### Setting the volume per atom of CsSnI3 (cubic perovskite) by strain along [111] under uniaxial stress

At which strain along [111] under uniaxial stress does the volume per atom of CsSnI3 (cubic perovskite) reach 47.174 Å³, within 0.020 Å³? WC calculations in GPAW 26.7.0 answer this. Calculations are available only at -1.2, 0, +1.2 and +2.4 %.

A first calculation at 0 % returns 46.944 Å³. So far the result is too low. Because stretching a crystal usually gives it more volume, the search moves to +2.4 %. The result there is 47.187 Å³. This matches the target within the tolerance. The search ends here, after two runs.